Using the strain along [0001] under uniaxial stress to bring the minimum direct gap of LiSbTe2 (P-3m1) to a chosen value

We used VASP 6.6.1 with r2SCAN to work out which strain along [0001] under uniaxial stress gave LiSbTe2 (P-3m1) a minimum direct gap of 1.066 eV, allowing 0.008 eV either way. Only the settings -3, -2, -1 and 0 % are admissible for the calculations.

Our first try was at -1 %, which came out at 1.009 eV. Since the result was too low and one run said nothing about the direction, the next run went at -2 %. It came out at 0.958 eV. From the last two runs, a linear estimate gave about +0.1 %. We could not run exactly there, so we took 0 % and got 1.062 eV. That landed within the tolerance, which ended the search.